At which share of Te replaced by S does the mean nearest-neighbour distance of InSiTe3 (single layer) reach 2.5729 Å, within 0.0200 Å? Calculations with PBEsol in GPAW 26.7.0 answer this. Calculations can be run only at the settings 0, 16.7, 66.7, 83.3 and 100 %, so the answer has to be taken from among these values.

The search starts at 66.7 %, with a result of 2.3211 Å. This lies below the target. To see which way the value moves, a second run is made at 100 %, which gives 2.2477 Å. The last step went the wrong way, so the next run is at 16.7 %, on the other side. It gives 2.4622 Å. The last step went the right way but not far enough, so the next run is at 0 %, further on. It gives 2.5658 Å. The target, 2.5729 Å, is reached within the tolerance, so the search ends.